HfSnO4 (Pmma): finding the biaxial strain in the (100) plane that gives the wanted mean nearest-neighbour distance

Here the goal is a mean nearest-neighbour distance of 1.9563 Å for HfSnO4 (Pmma), within 0.0030 Å, and the setting to vary is biaxial strain in the (100) plane. All runs use r2SCAN in VASP 6.6.1. Keep in mind that calculations could only be done for -4.5, -3, -1.5 and 0 %.

At -4.5 %, the first calculation comes out at 1.9161 Å.
So far the result is too low, and stretching a crystal usually moves its atoms apart. That points to -3 %, and running it gave 1.9349 Å.
A straight line through the last two runs reaches the target at about -1.3 %. The nearest available setting is -1.5 %, which gives 1.9549 Å.
With that, the target is met within tolerance and no further runs are needed.